The aim is to find, among 14 films with (110) faces, one with an ionisation energy of 4.225 eV within 0.100 eV. Candidates are calculated one at a time with PBEsol in GPAW. The crystal structures had been relaxed beforehand with a different method, PBE. The table below lists the band gap for each candidate, taken from earlier calculations.

| candidate | crystal structure | film | band gap (eV) |
|---|---|---|---|
| KCl(110) | CsCl type | 10.9 Å | 4.2 |
| Si(110) | diamond | 17.4 Å, H-capped | 0.7 |
| MgSe(110) | rock salt | 3.9 Å | 1.7 |
| Ga5Bi2Sb3(110) | – | 11 Å, Bi at the surface | 0.3 |
| SiSn(110) | zinc blende | 6.4 Å, H-capped | 1.3 |
| Al2Ga2PN3(110) | Fmm2 | 11.9 Å | 0.9 |
| Ga3SbP2(110) | – | 12 Å, Sb at the surface | 0.2 |
| Ga3AsP2(110) | – | 12 Å, As at the surface | 1.0 |
| Pb3SeS2(110) | I4/mmm | 12.2 Å | 1.1 |
| Na2HgO2(110) | I4/mmm | 9.8 Å | 1.8 |
| BN(110) | zinc blende | 5.1 Å | 2.5 |
| HfSnS4(110) | Imma | 10.4 Å | 1.0 |
| YN(110) | rock salt | 6.9 Å | 1.0 |
| BaTe(110) | rock salt | 7.5 Å | 0.9 |

Earlier results for films with (110) faces show that those with a larger band gap mostly have a higher ionisation energy. This guides the choice of candidates.

The search begins with MgSe(110). Its ionisation energy is calculated as 5.512 eV.

This is too high, so a crystal with a smaller band gap is taken next: Ga5Bi2Sb3(110), whose band gap is 0.3 eV. It gives 4.184 eV.

This crystal is the one sought, and the search ends here.